What we set out to find was the pressure that brought the lattice parameter a of AlGaO3 (R-3) to 4.8718 Å within 0.0020 Å, using PBEsol calculations in VASP. Only the settings 0, 1.5, 3 and 4.5 GPa are admissible for the calculations.

At 0 GPa, the starting point, the calculation gave 4.8864 Å. At this point the value was too high. We knew that pressure usually shortens the lattice parameters, so we moved to 1.5 GPa, which gave 4.8768 Å. Since the last step had not gone far enough, we went on past it to 3 GPa. That gave 4.8673 Å. We ran out of settings without a match. The neighbouring settings 1.5 GPa and 3 GPa bracketed 4.8718 Å, yet both results missed the tolerance. Of the two, 3 GPa came closest, at 4.8673 Å. Drawing a straight line between them put the target at roughly 2.3 GPa.